I want to find which of 11 crystals of two elements has a density of 6.30 g/cm³, within 0.20 g/cm³. I calculate the density for one candidate at a time with SVWN5 in VASP 6.6.1.

Known beforehand for all candidates: the mean atomic mass, as follows.

```
candidate    structure  mean atomic mass (u)
PbO             P4/nmm                   112
BP         zinc blende                    21
BAs        zinc blende                    43
GaN           wurtzite                    42
SrO          rock salt                    52
PbSe         rock salt                   143
TiO2          I4_1/amd                    27
SnTe         rock salt                   123
GaN        zinc blende                    42
AlN        zinc blende                    20
NiO          rock salt                    37
```

Earlier results for crystals of two elements show that those with a higher mean atomic mass mostly have a higher density. I use this to choose the next candidate.

1. For PbO, the first candidate, the result is 9.68 g/cm³.
2. To bring the value down I chose GaN (wurtzite), whose mean atomic mass of 42 u is lower. Its result is 6.30 g/cm³.

That matches 6.30 g/cm³ within tolerance, so I have my crystal.